For ZnSn2Pb3S6 (P4mm), the pressure giving a lattice parameter a of 4.110 Å, to within 0.002 Å, was sought through a series of calculations with r2SCAN in VASP 6.6.1. The available settings were limited to 0, 0.5, 1 and 1.5 GPa, and no runs were made at other values.

A first calculation at 0 GPa yielded 4.137 Å.

The value so far was too high. Since pressure usually shortens the lattice parameters, the next run used 1 GPa, which gave 4.111 Å.

This lay within the tolerance, and no further settings were tried.